### Locating a crystal with a chosen elastic constant C11 among crystals of space group P6_3/mcm

Among 10 crystals of space group P6_3/mcm, we seek one whose elastic constant C11 equals 171.52 GPa within 8.00 GPa. The elastic constant C11 is computed with PET-OMAD-S in UPET, for a single candidate per run. Previous calculations provide the volume per atom of all candidates, and we summarise them in the table that follows.

```
candidate,volume per atom (Å³)
Y5Bi3,28.069
Sr6GaAs5,33.274
Zr3Nb2Al3,18.800
Hf3Nb2Al3,18.455
Ta5P6,16.146
Hf3Ti2Si3,16.661
Sr6GaP5,30.968
Ti2Nb3Si3,15.364
Ta5C6,11.645
Ca5Bi3,31.406
```

Previous results for crystals of space group P6_3/mcm suggest a rule we can use here: a larger volume per atom mostly comes with a lower elastic constant C11. We pick candidates accordingly. The first candidate is Hf3Nb2Al3. Its elastic constant C11 comes out as 192.87 GPa. The value exceeds the target. A candidate with a larger volume per atom is Zr3Nb2Al3 (18.800 Å³), and its result is 177.09 GPa. This value matches the target of 171.52 GPa, so the crystal is the one sought, and we stop here.